Tuning the mean nearest-neighbour distance of Y2Sc2Ga2InN7 (Imm2) by biaxial strain in the (010) plane

At which biaxial strain in the (010) plane does the mean nearest-neighbour distance of Y2Sc2Ga2InN7 (Imm2) reach 2.18 Å, within 0.01 Å? We answer this with PBEsol calculations in the unnamed plane-wave code. Only the settings -1, 0, +1 and +2 % are available, so the search is limited to these values.

First setting: 0 %. Result: 2.20 Å.

Our value is too high, and stretching a crystal usually moves its atoms apart. The search therefore moves to -1 %, where we get 2.18 Å.

This is close enough to 2.18 Å: 2.18 Å at -1 %, found in two runs.